**Search among crystals that contain gold for a wanted volume per atom**

Calculations with PBE+D3(BJ) in VASP 6.6.1 were run one candidate at a time to find which of 8 crystals that contain gold had a volume per atom of 11.039 Å³, within 0.700 Å³.

The following table lists the mean atomic mass, already known for each candidate.

\begin{tabular}{lrr}
\hline
candidate & structure & mean atomic mass (u) \\
\hline
InAuSn & I4mm & 143.5 \\
InAuAsBr & P3m1 & 116.7 \\
Ba2AlAuCl8 & P4mm & 65.2 \\
AuBiH4 & Cmmm & 68.3 \\
CuAuO4 & Amm2 & 54.1 \\
InAuAsI & P3m1 & 128.4 \\
LiAgAu2Cl8 & P-1 & 66.0 \\
AuBiAsI & R3m & 151.9 \\
\hline
\end{tabular}

The choice of the next candidate followed earlier results for crystals that contain gold, in which a higher mean atomic mass was mostly accompanied by a larger volume per atom.

The calculation for the first candidate, InAuAsBr, gave 30.207 Å³. Since the value was too high, the next candidate had a lower mean atomic mass. This was CuAuO4, with a mean atomic mass of 54.1 u, and it gave 11.241 Å³. This was the crystal we had been looking for, and the search ended there.